**Finding a crystal with a target minimum direct gap among crystals of four elements**

We screen 10 crystals of four elements for a minimum direct gap of 3.636 eV, allowing 0.100 eV, with sequential PBE calculations in FLEUR. We relax all crystal structures with PBEsol before these calculations. We list the known mean atomic mass of the candidates below.

| candidate | structure | mean atomic mass (u) |
|---|---|---|
| Zn6CdHgS8 | P3m1 | 60.1 |
| ScAlGaN3 | Imm2 | 30.6 |
| NaSbTeSe | R3m | 87.8 |
| Al4SbAsP2 | Pmm2 | 45.8 |
| AlInSbAs | Pmm2 | 84.6 |
| ZnSnAsP | I2_12_12_1 | 72.5 |
| CaZrSeO2 | P4/mmm | 48.5 |
| AlGaSbP | P3m1 | 62.4 |
| LaScAl2O6 | I-42m | 33.4 |
| Zn2Al3GaO8 | R-3m | 29.2 |

The choice of candidates follows a trend seen in earlier results for crystals of four elements. In these, a higher mean atomic mass usually comes with a smaller minimum direct gap. The first candidate is NaSbTeSe, whose minimum direct gap comes out at 1.254 eV. To bring the value up, we move to Al4SbAsP2, which has a lower mean atomic mass (45.8 u). Its result is 0.713 eV. Al4SbAsP2 departs from the expected trend and moves the value away from the target. Other factors than the mean atomic mass play a role, and the search continues. A lower mean atomic mass should raise the result, so we calculate Zn2Al3GaO8, with 29.2 u, and find 3.652 eV. This crystal fulfils the criterion, which concludes the search.